The aim was to find the pressure that brings the minimum direct gap of NaI (rock salt) to 3.82 eV, within a tolerance of 0.01 eV, on the basis of PW91 calculations carried out in GPAW 26.7.0. Runs can be carried out only at 0, 0.5, 1 and 1.5 GPa, with no intermediate settings.

Starting at 0 GPa, we obtain 3.60 eV.

With the first run placed at one end of the range of settings and its result too low, all remaining candidates lie on a single side. Among them, 0.5 GPa comes next, and it gives 3.68 eV.

From a straight line through the last two points, the target should lie at roughly 1.37 GPa. The run at 1.5 GPa, the nearest setting available, yields 3.82 eV.

Since this is within the tolerance, the search is complete after three runs.

The table below lists all of the runs described above, in the order in which they were carried out.

| pressure (GPa) | minimum direct gap (eV) |
|---|---|
| 0 | 3.60 |
| 0.5 | 3.68 |
| 1.5 | 3.82 |